**Screening crystals of space group P2_1/m by Debye temperature**

Among 11 crystals of space group P2_1/m, the one with a Debye temperature of 509.5 K, within 10.0 K, is sought. The Debye temperature is calculated for one candidate at a time, with PET-OMAD-S in UPET.

Earlier calculations give the following values of mean nearest-neighbour distance for the candidates.

```
candidate	mean nearest-neighbour distance (Å)
InBiS2	2.64
Al2AsP	2.37
ZrHfIn2	2.84
WMoO6	1.82
Zr2SiGe	2.63
Cu2AgSn	2.64
Si2SnN4	1.77
Al6Se7	2.53
HfTa2C3	2.23
Zr2TaNbN4	2.20
Hf3CN2	2.25
```

Among crystals of space group P2_1/m, a larger mean nearest-neighbour distance has mostly been found together with a lower Debye temperature. The choice of candidates is guided by this.

The first choice is ZrHfIn2, with a result of 263.3 K. The value is too low. The next candidate, HfTa2C3, has a smaller mean nearest-neighbour distance (2.23 Å). For it, 507.1 K is obtained. The target of 509.5 K is met by this crystal. The search stops here.